The question was which of 10 films that contain gallium had a minimum direct gap of 1.06 eV, within 0.09 eV. The minimum direct gap was calculated for one candidate at a time with r2SCAN in the unnamed plane-wave code. The following table lists the mean nearest-neighbour distance of every candidate, as obtained in earlier calculations.

| candidate | crystal structure | film | mean nearest-neighbour distance (Å) |
|---|---|---|---|
| Al3GaP2N2(11-20) | P3m1 | 3.5 Å | 1.975 |
| Ga3InSb2As2(11-20) | P3m1 | 6.4 Å | 2.524 |
| AlGa4P5(100) | Imm2 | 3.9 Å | 2.278 |
| InGaZnO4(11-20) | R3m | 5.0 Å | 1.930 |
| Al2Ga2AsP3(010) | Cm | 9.8 Å | 2.351 |
| SrAlGaSe4(100) | P4/nbm | 15.3 Å | 2.519 |
| NbGaO4(010) | P2/c | 11.1 Å | 1.887 |
| GaCdSbSe(11-20) | R3m | 10.8 Å | 2.540 |
| GaInAs2(11-20) | R3m | 6.2 Å | 2.489 |
| Al4GaSb5(100) | Imm2 | 8.7 Å | 2.651 |

For films that contain gallium, earlier results indicated that the minimum direct gap was mostly smaller where the mean nearest-neighbour distance was larger. This rule guided the search.

The calculation for NbGaO4(010), the starting candidate, gave 3.17 eV. Too high. The search moved to a larger mean nearest-neighbour distance and chose GaCdSbSe(11-20), at 2.540 Å, which gave 1.41 eV. Since the value exceeded the target, the next candidate was Al4GaSb5(100), with a larger mean nearest-neighbour distance of 2.651 Å. Its result was 1.01 eV. This was the crystal sought, and the search ended after three runs.